## Ga3In3WO12 (R3): finding the biaxial strain in the (0001) plane that gives the wanted density

The task is to find the biaxial strain in the (0001) plane that brings the density of Ga3In3WO12 (R3) to 6.73 g/cm³, within 0.01 g/cm³. Calculations with PET-OMat-S in UPET answer it. At present the workflow accepts just the settings -2, -1, 0, +1 and +2 %.

We start at 0 % and get 6.88 g/cm³.

The current value is too high, and stretching a crystal usually lowers its density. The next run therefore uses +1 % and returns 6.80 g/cm³.

By a linear estimate, the target lies at about +1.9 %. The run at +2 %, the nearest available setting, gives 6.73 g/cm³.

The value is close enough to 6.73 g/cm³, so no further runs follow.